Using HSE06@PBE in GPAW, we calculate the ionisation energy of 13 films that contain cadmium one by one until a value of 6.751 eV, within 0.040 eV, turns up. The geometries were taken from an earlier relaxation with PBE. The table below lists the band gap for each candidate, taken from earlier calculations.

| candidate | crystal structure | film | band gap (eV) |
|---|---|---|---|
| CdSe(10-10) | wurtzite | 3.8 Å | 2.5 |
| CdSO4(100) | Pmn2_1 | 9.9 Å | 4.6 |
| ZnCdHg2S4(010) | Cm | 6.2 Å | 2.2 |
| ZnCd3Se2S2(010) | Cm | 10.4 Å | 2.3 |
| ZnCd3Te2Se2(010) | Cm | 6.6 Å | 2.2 |
| HfAl2CdO6(11-20) | P-3m1 | 6.8 Å | 3.7 |
| Cd2TeS(11-20) | – | 8 Å, Te at the surface | 2.6 |
| Zn2Cd2Hg2Te3S3(010) | – | 9 Å, S at the surface | 1.2 |
| Li4CdP2(11-20) | R-3m | 10.9 Å | 1.5 |
| Zn2CdO3(110) | – | 10 Å, Cd at the surface | 1.8 |
| CdPbSeS(11-20) | R3m | 6.2 Å | 2.7 |
| Cd2SnF6(100) | I4/mmm | 5.9 Å | 2.9 |
| CdPbTeS(11-20) | R3m | 8.5 Å | 2.4 |

We choose candidates with one rule in mind: in earlier results for films that contain cadmium, those with a larger band gap mostly had a higher ionisation energy.

1. The calculation for CdSe(10-10), our first candidate, gives an ionisation energy of 6.218 eV.
2. The result is below the target, which points to a crystal with a larger band gap. For Cd2SnF6(100), with a band gap of 2.9 eV, the value obtained is 6.658 eV.
3. That's too low, so next is a crystal with a larger band gap: HfAl2CdO6(11-20), at 3.7 eV. It gives 6.739 eV.

The value is within the tolerance, so the search ends with this crystal after three runs.